# Choosing a crystal with a set minimum direct gap from a group of crystals that contain potassium

This search looked for a crystal among 13 crystals that contain potassium with a minimum direct gap of 3.65 eV, within 0.10 eV. The minimum direct gap was computed one candidate at a time, with optB88-vdW in VASP. Before these calculations, all structures had been relaxed with PBEsol. The known mean atomic mass of the candidates is listed in the next table.

| candidate | mean atomic mass (u) |
|---|---|
| KNaSeO4 (P-3m1) | 29 |
| KTlPb2I6 (P4/mmm) | 142 |
| CsKPb2I6 (P4/mmm) | 135 |
| RbKPb2I6 (P4/mmm) | 130 |
| Rb2K3Cl5 (C2/m) | 47 |
| KLiTe (P4/nmm) | 58 |
| K2Ge2I3Br3 (Cm) | 84 |
| K2Sr3La2O7 (Immm) | 52 |
| KInPI (R3m) | 78 |
| KSrHfBiO6 (F-43m) | 61 |
| K2TaNbO6 (Pm) | 45 |
| K2PdCl4 (P4/mmm) | 47 |
| K2Na2I2O (I4/mmm) | 56 |

Earlier results for crystals that contain potassium showed that those with a higher mean atomic mass mostly had a smaller minimum direct gap, and this was used to guide the choice of candidates. I started with CsKPb2I6, which gave 1.32 eV. The value was too low. The next candidate therefore had a lower mean atomic mass: KSrHfBiO6, with 61 u, which gave 1.58 eV. Because the result was too low, the search turned to a lower mean atomic mass. KNaSeO4, with a mean atomic mass of 29 u, gave 3.65 eV. This crystal was therefore the one sought, found after three runs.